Sought is the one among 9 crystals that contain mercury whose bulk modulus equals 45.9 GPa within 1.0 GPa. Each candidate is calculated in turn with Stillinger-Weber using LAMMPS.

The table below lists the mean nearest-neighbour distance of each candidate, taken from earlier calculations.

\begin{tabular}{lr}
\hline
candidate & mean nearest-neighbour distance (Å) \\
\hline
ZnCd2Hg2Te5 (Imm2) & 2.756 \\
Zn2CdHgSeS3 (Pm) & 2.422 \\
Zn6CdHgS8 (P3m1) & 2.362 \\
Zn5HgTe6 (Cm) & 2.652 \\
ZnHg2S3 (P3m1) & 2.433 \\
ZnHg6S7 (I-4m2) & 2.498 \\
CdHg2SeS2 (Cmc2\_1) & 2.547 \\
Zn3Hg2Se5 (Imm2) & 2.494 \\
ZnCdHgSe3 (Cm) & 2.518 \\
\hline
\end{tabular}

Earlier results for crystals that contain mercury show that those with a larger mean nearest-neighbour distance mostly have a lower bulk modulus. This guides the choice of candidates.

First comes ZnHg6S7, whose bulk modulus comes out as 71.0 GPa. Too high. Moving to a larger mean nearest-neighbour distance, the next choice is ZnCd2Hg2Te5 (2.756 Å), which yields 44.4 GPa. For Zn5HgTe6, chosen for its smaller mean nearest-neighbour distance of 2.652 Å after a result that was too low, the calculation gives 51.7 GPa. After three runs, the search ends without a match. The results and the guiding rule place the mean nearest-neighbour distance of the wanted crystal between 2.652 Å and 2.756 Å, but no candidate not yet tried lies in that interval. Closest result: ZnCd2Hg2Te5, with 44.4 GPa.